This section searches for the pressure at which BaTi2PbO6 (Amm2) has a lattice parameter b of 5.634 Å, within 0.009 Å. The runs use PET-OMat-S in UPET 0.3.1. The data set covers 0, 3, 6 and 9 GPa and no intermediate settings.

The first run, at 9 GPa, gives 5.596 Å. It is known that pressure usually shortens the lattice parameters. With the current value too low, the next setting is 6 GPa, and it gives 5.639 Å. That result is close enough to 5.634 Å, and the search stops after two runs. The value of 5.634 Å itself would fall at about 6.35 GPa, by interpolation between the runs.